I had 11 crystals that contain silver and wanted one with an elastic constant C12 of 59.10 GPa, give or take 4.00 GPa. Using PET-OMat-S in UPET 0.3.1, I calculated the elastic constant C12 for one candidate after another.

I started from earlier calculations, which provide the formation energy of every candidate, as listed below.

```
candidate,formation energy (eV/atom)
MgHfAg2Se4 (P-3m1),-0.64
AlAgTe2 (P-4m2),-0.34
Ta2AgSb3 (P-4m2),0.07
Nb2Ni3Ag (R-3m),0.10
Al4Ni3Ag (P4/mmm),-0.50
GaAg6Sn (P-6m2),-0.01
TaCo2Ag (P4/mmm),0.10
Ti3Co4Ag (R-3m),-0.26
CuAgN (P6_3/mmc),0.74
Co5NiAg6 (P3m1),0.29
AlCu2Ag (F-43m),-0.06
```

For crystals that contain silver, earlier results show a clear tendency: a higher formation energy mostly comes with a higher elastic constant C12. I let this guide the choice. I began with Ti3Co4Ag and got 127.74 GPa. The value is too high, so the next candidate has a lower formation energy: MgHfAg2Se4, at −0.64 eV/atom, giving 26.26 GPa. Drawing a straight line through the last two results, I expect the target near a formation energy of −0.52 eV/atom. The closest candidate left is Al4Ni3Ag, at −0.50 eV/atom, which gives 113.62 GPa. After three runs, the search ends without a match. Going by the results so far and the rule I used to steer the search, the crystal I was after should have a formation energy between −0.64 eV/atom and −0.50 eV/atom. Yet none of the candidates I had not tried falls in that range. The closest I came was MgHfAg2Se4, at 26.26 GPa.